We look for the biaxial strain in the (0001) plane that brings the minimum direct gap of MgZnSiGeO6 (R3) to 5.344 eV within 0.050 eV, calculating with HSE06 in the unnamed plane-wave code. The structures used here had been relaxed beforehand with a different method, PBE. The possible settings for a run are limited to -3, -1.5, 0, +1.5 and +3 %, so the answer has to be found among these values.

We begin at +1.5 %, which yields 5.062 eV. This is too low. One run does not show which way to move, so a second run is made at -1.5 %. It gives 5.540 eV. A straight line through the last two runs reaches the target at about -0.3 %. The nearest available setting is 0 %, which gives 5.318 eV. With this the target of 5.344 eV is met within the tolerance, and the search is complete.